Which of 15 crystals of space group Pmm2 has a mean nearest-neighbour distance of 2.696 Å, within 0.040 Å? We calculate the mean nearest-neighbour distance for one candidate at a time, with rev-vdW-DF2 in VASP. This table lists the known mean atomic mass of each candidate.

<table>
<tr><th>candidate</th><th>mean atomic mass (u)</th></tr>
<tr><td>SiSnC2</td><td>42.70</td></tr>
<tr><td>W3MoTe6Se2</td><td>130.92</td></tr>
<tr><td>GaBSb2N4</td><td>47.51</td></tr>
<tr><td>Ti2TeCl2O</td><td>51.71</td></tr>
<tr><td>TaWMo2Se8</td><td>99.04</td></tr>
<tr><td>VCuTeSe</td><td>80.26</td></tr>
<tr><td>TaW2MoS8</td><td>75.09</td></tr>
<tr><td>TaPb2BiO6</td><td>90.03</td></tr>
<tr><td>InPb2PO6</td><td>65.62</td></tr>
<tr><td>AlIrSb2O6</td><td>55.87</td></tr>
<tr><td>Cd4TeSeS2</td><td>90.04</td></tr>
<tr><td>InB7P8</td><td>27.39</td></tr>
<tr><td>NiCuTeSe</td><td>82.20</td></tr>
<tr><td>GaB7P4N4</td><td>20.33</td></tr>
<tr><td>AlGaB2Sb4</td><td>75.67</td></tr>
</table>

Earlier results for crystals of space group Pmm2 show that those with a higher mean atomic mass mostly have a larger mean nearest-neighbour distance. We use this to guide the choice.

1. Starting with AlGaB2Sb4, we get a mean nearest-neighbour distance of 2.508 Å.
2. Since the value is too low, the next candidate has a higher mean atomic mass: Cd4TeSeS2 with 90.04 u, giving 2.711 Å.

That matches 2.696 Å closely enough, and we have found our crystal.